We searched 14 crystals of three elements for one with a density of 7.4 g/cm³, to within 0.3 g/cm³. Candidates were calculated one after the other with PBEsol in the unnamed code. We list below the mean atomic mass of all candidates, which is known beforehand.

```
candidate	mean atomic mass (u)
TiSi3C4 (Cm)	22.5
TbYZn4 (P6/mmm)	84.9
ZrSiC2 (Cm)	35.8
ZrTi3O8 (Pmm2)	30.2
LiZnGe (P6_3mc)	48.3
Al3SiC2 (P6_3/mmc)	22.2
Ta2NbN3 (P-6m2)	82.8
Ti2GaCu (I4/mmm)	57.3
CaGeO3 (R-3)	32.1
Hf2CN (R3m)	95.7
HfTiC2 (I4_1/amd)	62.6
NiAuSn2 (P-3m1)	123.3
Ni3Ag3Sn2 (Pm)	92.1
NiSnSb (Pmn2_1)	99.7
```

Earlier results for crystals of three elements show that those with a higher mean atomic mass mostly have a higher density. We use this to guide the choice of candidates.

For the first candidate, NiAuSn2, the calculation yields a density of 10.6 g/cm³.

This is above the target, so we turned to TbYZn4, whose mean atomic mass of 84.9 u is lower. Its result is 7.3 g/cm³.

This crystal is the one we were looking for, and the search ends here.